Which of 11 crystals of space group R3m has a mean nearest-neighbour distance of 2.215 Å, within 0.040 Å? The mean nearest-neighbour distance is calculated with r2SCAN in VASP, one candidate at a time.

Known values of mean atomic mass for all candidates:

| candidate | mean atomic mass (u) |
|---|---|
| CuS | 47.8 |
| Al2Ga3N5 | 33.3 |
| Cd2TeSe | 107.8 |
| AlGaSbAs | 73.3 |
| Ga7Sb2P5 | 63.3 |
| SrSbH | 70.1 |
| BaPbO3 | 78.5 |
| LaLuBiSb | 161.2 |
| NaCNO | 16.3 |
| Al2Ga3As5 | 63.8 |
| Cs2TiI3Br3 | 103.8 |

The search draws on a trend seen earlier for crystals of space group R3m: a higher mean atomic mass mostly comes with a larger mean nearest-neighbour distance.

Candidate 1, Cs2TiI3Br3, yields 2.926 Å. Above target, so the search moves to CuS, with a lower mean atomic mass (47.8 u), and obtains 2.232 Å. With this result the crystal in question is found, after two runs.